The aim was to find, among 11 crystals of space group Fm-3m that contain fluorine, a crystal with a volume per atom of 27.512 Å³ within 0.700 Å³. Calculations used PBE in the unnamed code, one candidate after another. The mean atomic mass of each candidate is known and given in the table.

| candidate | mean atomic mass (u) |
|---|---|
| Cs6TeSF2 | 99.5 |
| Cs3AlF6 | 54.0 |
| Rb2SiF6 | 34.8 |
| Cs3YbF6 | 68.6 |
| K3MoF6 | 32.7 |
| K2SiF6 | 24.5 |
| ZrCoF6 | 33.0 |
| AsF3 | 33.0 |
| Cs2TlMoF6 | 68.0 |
| YF3 | 36.5 |
| Cs3CeF6 | 65.3 |

For crystals of space group Fm-3m that contain fluorine, earlier results show that the volume per atom is mostly larger where the mean atomic mass is higher. The search made use of this.

The first candidate is Cs6TeSF2. Its volume per atom is 39.539 Å³. The result exceeds the target. Cs3CeF6, with its lower mean atomic mass of 65.3 u, gives 27.355 Å³. Its value matches 27.512 Å³ within the tolerance, so this crystal is the one we looked for.